The task is to find the biaxial strain in the (001) plane at which NaBiS2 (I4_1/amd) has a density of 5.122 g/cm³, within 0.010 g/cm³. I use r2SCAN calculations in VASP for it. Keep in mind that the setup allows 0, +1, +2 and +3 % and nothing else.

At 0 %, the first run comes out at 5.280 g/cm³.

At this point the result is too high, and stretching a crystal usually lowers its density. That points to +2 %, and the run there gives 5.118 g/cm³.

This lies within the tolerance, so I stop the search.

Interpolating between the results, I estimate exactly 5.122 g/cm³ at about +1.95 %.